To find which of 13 crystals that contain tungsten reaches a density of 7.6 g/cm³ within 0.3 g/cm³, we ran LDA calculations in SIESTA 5.4.2, one candidate at a time.

Each candidate's mean atomic mass was available before the search:

```
candidate  structure  mean atomic mass (u)
Pt3W          I4/mmm                   192
CrWO6           P4cc                    41
WMoN2          P-6m2                    77
NbW2MoSe8       Imm2                    99
WMo3Te8         Imm2                   124
WPBr           P-6m2                    98
Co3Cu3W2        Amm2                    92
ReW2O9         P-3m1                    58
WSe2        P6_3/mmc                   114
WMoSi4          Cmmm                    65
WMo            Fd-3m                   140
NbW            Fd-3m                   138
WMoTe4        Pmn2_1                   132
```

We used a trend from earlier results for crystals that contain tungsten: those with a higher mean atomic mass mostly have a higher density.

1. The first candidate was Pt3W, and its density came out as 21.7 g/cm³.
2. The value was above the target. We moved to a lower mean atomic mass and took ReW2O9 (58 u), which gave 7.2 g/cm³.
3. From a linear estimate through the last two results, the target lay near a mean atomic mass of 62 u. Of the candidates left, WMoSi4 came closest with 65 u. It gave 8.3 g/cm³.

No crystal was found. The rule used for the search, together with the results up to that point, placed the required mean atomic mass between 58 u and 65 u. None of the remaining candidates had a value there. Of the crystals computed, ReW2O9 came closest, with 7.2 g/cm³.